Out of 14 crystals of four elements, which one has a bulk modulus of 38.4 GPa, within 7.0 GPa? We calculate bulk modulus one candidate at a time with r2SCAN+rVV10 in VASP.

The table below collects the volume per atom of the candidates, as found in earlier calculations.

| candidate | volume per atom (Å³) |
|---|---|
| MgCdHgTe3 (P3m1) | 34.36 |
| SrTi2PbO6 (Fm-3m) | 12.02 |
| Ba2ZrPbO6 (I4/m) | 15.12 |
| CdHgSeS (Pmm2) | 27.12 |
| In4AsPN2 (P-42m) | 20.61 |
| MgCdHgS3 (P3m1) | 24.42 |
| Sc2GaInN4 (Cmmm) | 11.26 |
| YAlGa2N4 (P2/m) | 10.52 |
| MgCdHgSe3 (P3m1) | 27.90 |
| AlGaBiP (Pmm2) | 25.36 |
| ZrHfSeS3 (P3m1) | 23.23 |
| YAlIn2N4 (P2/m) | 12.12 |
| Sc2AlInN4 (Cmmm) | 10.94 |
| AlGaSbP (Pmm2) | 24.30 |

So to pick the next candidate, we lean on what earlier results show for crystals of four elements: those with a larger volume per atom mostly have a lower bulk modulus.

1. Our first calculation is for YAlIn2N4, and it gives 176.6 GPa.
2. Since the result is above the target, we pick MgCdHgSe3 with its larger volume per atom of 27.90 Å³. That gives 52.2 GPa.
3. Too high. Next is MgCdHgTe3, whose volume per atom is larger at 34.36 Å³, and it gives 41.3 GPa.

That matches the target of 38.4 GPa within the tolerance, so this crystal is the one we wanted.